**On the choice of biaxial strain in the (0001) plane that gives SiO2 (P3_121) a desired density**

For SiO2 (P3_121), the aim is to find the biaxial strain in the (0001) plane at which the density comes to 2.70 g/cm³ within 0.01 g/cm³. Calculations with PET-OMAD-S, carried out in UPET, settle the matter. The search is confined to the settings -2.4, -1.2, 0, +1.2 and +2.4 %, since these are the only ones at which a run can be made.

A first calculation at 0 % yields 2.58 g/cm³.

It is known that stretching a crystal usually lowers its density. With the current value too low, this fixes the side on which the search must continue, and the run with −1.2 % returned 2.64 g/cm³.

A straight line through the last two runs reaches the target at about −2.4 %. The nearest available setting is −2.4 %, which gives 2.70 g/cm³.

The result falls within the tolerance of the target, and the search is complete after three runs.